Calculations with PBEsol in Quantum ESPRESSO 7.5 are performed on one candidate at a time to find which of 13 crystals with the antifluorite structure has a maximum zone-centre phonon frequency without LO shift of 119.83 cm⁻¹, within 9.00 cm⁻¹. For each candidate, the bulk modulus obtained in earlier calculations is given in the table below.

```json
[
  {"candidate": "Al2Co", "bulk modulus (GPa)": 125.90},
  {"candidate": "Na2S", "bulk modulus (GPa)": 29.59},
  {"candidate": "Be2Ge", "bulk modulus (GPa)": 98.19},
  {"candidate": "Mg2Ge", "bulk modulus (GPa)": 52.60},
  {"candidate": "Na2Te", "bulk modulus (GPa)": 20.21},
  {"candidate": "Ga2Pt", "bulk modulus (GPa)": 130.55},
  {"candidate": "Rh2P", "bulk modulus (GPa)": 256.06},
  {"candidate": "Cu2C", "bulk modulus (GPa)": 205.95},
  {"candidate": "Hg2Ge", "bulk modulus (GPa)": 54.85},
  {"candidate": "K2Pt", "bulk modulus (GPa)": 17.70},
  {"candidate": "Rb2O", "bulk modulus (GPa)": 27.12},
  {"candidate": "In2Ge", "bulk modulus (GPa)": 49.51},
  {"candidate": "Pd2Si", "bulk modulus (GPa)": 182.89}
]
```

In earlier results for crystals with the antifluorite structure, crystals with a higher bulk modulus were mostly found to have a higher maximum zone-centre phonon frequency without LO shift, and this was taken into account in choosing the next candidate.

For Rh2P, the first crystal calculated, the maximum zone-centre phonon frequency without LO shift comes out as 336.32 cm⁻¹.

To lower the result, a crystal with a lower bulk modulus is selected: Be2Ge (98.19 GPa). Its calculation yields 388.66 cm⁻¹.

The rule of thumb is not borne out by Be2Ge, whose result lies further from the target. Factors other than the bulk modulus are evidently involved, and further candidates are calculated. To lower the result, a crystal with a lower bulk modulus is selected: K2Pt (17.70 GPa). Its calculation yields 120.61 cm⁻¹.

This crystal is therefore the one that was sought, and the search was concluded after three runs.